## Dependence of the mean nearest-neighbour distance of ZrSn3Se4S4 (P3m1) on biaxial strain in the (0001) plane

This search determines the biaxial strain in the (0001) plane that brings the mean nearest-neighbour distance of ZrSn3Se4S4 (P3m1) to 2.623 Å (tolerance 0.002 Å). Each run is a PBE+D3(BJ) calculation in GPAW. Runs are available only at -1.2, 0, +1.2 and +2.4 %.

A first calculation at 0 % yields 2.635 Å.

The current value is too high, and stretching a crystal usually moves its atoms apart. This points to -1.2 % as the next setting. It gives 2.623 Å.

The value falls inside the tolerance, and the search ends here.